## Tuning the density of NaY2FeO6 (R-3) by strain along [0001] under uniaxial stress

NaY2FeO6 (R-3), density. Want 4.69 g/cm³, within 0.01 g/cm³. Will scan strain along [0001] under uniaxial stress. PET-OMat-S calculations in UPET. We can compute at -1.5, 0, +1.5 and +3 % and at no other settings.

First run at 0 %: 4.75 g/cm³. +1.5 % is next, because stretching a crystal usually lowers its density and the value so far is too high. It gives 4.69 g/cm³. The result is within the tolerance. The search is finished after two runs.